**The minimum optical phonon frequency of LuNiSb (half-Heusler) as a function of pressure**

Calculations with PBEsol in VASP are used to answer one question: at which pressure does LuNiSb (half-Heusler) reach a minimum optical phonon frequency of 166 cm⁻¹, within 1 cm⁻¹? Runs can only be made at 0, 2, 4 and 8 GPa.

The first run, at 0 GPa, gives 161 cm⁻¹. The opening run, at one extreme of the settings, fell short of the target. Because of this, only settings on one side are left. We try 4 GPa next and obtain 171 cm⁻¹.

A linear estimate from the last two runs puts the target at about 2.0 GPa. The closest setting we can use is 2 GPa, and it gives 166 cm⁻¹. This meets the target of 166 cm⁻¹ within the tolerance. The search took three runs.